Question: which of 12 crystals that contain arsenic has a formation energy of -0.1715 eV/atom, within 0.0100 eV/atom? The formation energy is calculated for one candidate at a time with PBEsol+D3(BJ) in SIESTA. Each candidate's mean atomic mass is already available:

| candidate | structure | mean atomic mass (u) |
|---|---|---|
| GaIn4Sb2As3 | Cm | 99.73 |
| Al4GaAs3P2 | I-4m2 | 46.44 |
| Al4Sb2AsP | Pm | 57.17 |
| Al5As4N | R3m | 44.86 |
| In4SbAs2P | Amm2 | 95.23 |
| ZnHgAsI | P3m1 | 116.95 |
| In4Sb2AsP | Pm | 101.09 |
| Sb2As2Te5Se | Pm | 111.03 |
| Al3In2Sb2As3 | Cm | 77.89 |
| In7As3P4 | Cm | 82.31 |
| GaIn4SbAs4 | Imm2 | 95.05 |
| In5Sb2As3 | Cm | 104.24 |

The choice of candidate relies on earlier results for crystals that contain arsenic, in which a higher mean atomic mass mostly came with a higher formation energy. For In5Sb2As3, calculated first, the result is -0.0797 eV/atom. A lower mean atomic mass should lower the result. Candidate In7As3P4 (82.31 u) gives -0.1316 eV/atom. Linear estimate from the last two results: mean atomic mass about 65.45 u. Closest remaining candidate Al4Sb2AsP (57.17 u) gives -0.2133 eV/atom. A straight line through the last two results puts the target at a mean atomic mass of about 70.03 u. Nearest among those left: Al3In2Sb2As3 (77.89 u), giving -0.1553 eV/atom. End of search, four runs in total. By the results and the rule used to choose candidates, the mean atomic mass sought lies between 57.17 u and 77.89 u. No untried candidate has a mean atomic mass in this window. Closest: Al3In2Sb2As3, with -0.1553 eV/atom.